**On the choice of biaxial strain in the (100) plane for a given effective electron mass of NaMnPO4 (Pnma)**

At what biaxial strain in the (100) plane does NaMnPO4 (Pnma) attain an effective electron mass of 1.237 mₑ, to within 0.004 mₑ? Calculations with PBEsol in the unnamed plane-wave code are used to answer this. Calculations are available only at the following settings: -1.5, -1, -0.5 and 0 %.

The initial setting is −0.5 %. This gives 1.183 mₑ.

The value is too low. Since one run alone does not indicate the direction, a further calculation is performed at −1.5 %. It yields 1.234 mₑ.

This agrees with the target of 1.237 mₑ within the tolerance, and the search ends after two runs.